### Searching crystals that contain indium for a target formation energy

Among 8 crystals that contain indium, we look for a formation energy of −0.22 eV/atom within 0.03 eV/atom. Candidates are run one after another with rSCAN in VASP.

The table below lists the volume per atom for each candidate, as known from earlier calculations.

```
candidate	volume per atom (Å³)
AlGaInP3 (P3m1)	22.037
AlGaInAs3 (P3m1)	24.642
AlInP2 (P3m1)	22.929
AlInBi2 (P3m1)	35.624
LiInAg2 (Heusler)	17.766
ScAlIn2N4 (Pm)	13.848
AlGaInSb3 (P3m1)	31.172
YSc6InN8 (C2/m)	11.989
```

Earlier results for crystals that contain indium show that those with a larger volume per atom mostly have a higher formation energy. This guides the choice of candidates.

First up is YSc6InN8: −1.87 eV/atom. The value lies below the target. Next is AlInBi2, whose volume per atom of 35.624 Å³ is larger, and it gives −0.01 eV/atom. A linear estimate based on the last two results gives a volume per atom of about 32.956 Å³. Of the remaining crystals, AlGaInSb3 is closest at 31.172 Å³, and its result is −0.23 eV/atom. That matches the target of −0.22 eV/atom, and the search among crystals stops here.